## Lattice parameter c of SrWO4 (I4_1/a) as a function of pressure

Below, the pressure is varied for SrWO4 (I4_1/a) until its lattice parameter c lies within 0.04 Å of 11.96 Å. The calculations were done in CP2K with rev-vdW-DF2. Results can be looked up for the settings 0, 2.5, 5, 7.5 and 10 GPa, but not for any intermediate setting.

A first calculation at 0 GPa yields 12.04 Å.

We know that pressure usually shortens the lattice parameters. With the value too high, the next run uses 2.5 GPa and gives 11.85 Å. No setting reaches the target. The neighbouring settings 0 GPa and 2.5 GPa give results on either side of 11.96 Å, but neither is within the tolerance. The closer one is 0 GPa, with 12.04 Å. A straight line between the two results reaches 11.96 Å at about 1.1 GPa.